### Selecting among crystals that contain nitrogen by Debye temperature

One candidate at a time, PET-OMAD-S calculations in UPET give the Debye temperature of 13 crystals that contain nitrogen, until one reaches 980 K within 20 K.

Each candidate's mean atomic mass is available in advance and appears in the table below.

| candidate | structure | mean atomic mass (u) |
|---|---|---|
| Sc4AlN5 | I4/m | 28 |
| Ti2MoCN2 | P3m1 | 39 |
| BaSrBrN | P2/m | 80 |
| YSc3InN5 | Imm2 | 41 |
| ScAlN2 | P4/mmm | 25 |
| YScAl4N6 | Cm | 27 |
| Ga5AsP2N2 | R3m | 51 |
| GaInN2 | Cm | 53 |
| Al3AsPN | P3m1 | 33 |
| InNi3N | Pm-3m | 61 |
| Sc3Ta3Ga2N2 | Amm2 | 85 |
| Sc4AlN5 | R-3m | 28 |
| Al2InAs2N | I-4m2 | 55 |

The choice of candidate follows a trend from earlier results for crystals that contain nitrogen: where the mean atomic mass is higher, the Debye temperature is mostly lower. The first candidate is Sc3Ta3Ga2N2, with a Debye temperature of 384 K. Too low. The next candidate, Ti2MoCN2, has a lower mean atomic mass of 39 u and gives 718 K. The result is too low, so the next candidate has a lower mean atomic mass: YScAl4N6, with 27 u. It gives 657 K. The result for YScAl4N6 moved away from the target, against the rule of thumb, so mean atomic mass is not all that counts. The search continues. With the value too low, ScAlN2 follows, with a lower mean atomic mass of 25 u. It yields 982 K. This crystal is the one that was looked for, and the search ends after four runs.